One of 10 crystals of space group Cmcm that contain oxygen is wanted whose volume per atom is 11.4 Å³ within 0.2 Å³. The volume per atom comes from PBEsol runs in VASP, one crystal per run. The mean atomic mass of each candidate, known beforehand, is listed below.

| candidate | mean atomic mass (u) |
|---|---|
| MgWO4 | 45.36 |
| Ba2ZrTiO6 | 50.97 |
| NiHO2 | 22.92 |
| CaLi2Nb2O7 | 29.31 |
| CoSO4 | 25.83 |
| Li2SO4 | 15.71 |
| VGaO4 | 30.78 |
| ZnSn2O5 | 47.85 |
| Rb2PbO3 | 71.02 |
| NaV2O5 | 25.61 |

Earlier results for crystals of space group Cmcm that contain oxygen show that those with a higher mean atomic mass mostly have a larger volume per atom. This guides the choice of candidates.

First run: CoSO4, giving 10.9 Å³.

Too low, so next comes a crystal with a higher mean atomic mass: CaLi2Nb2O7, at 29.31 u. It gives 11.4 Å³.

The crystal fits the target 11.4 Å³. The search is finished.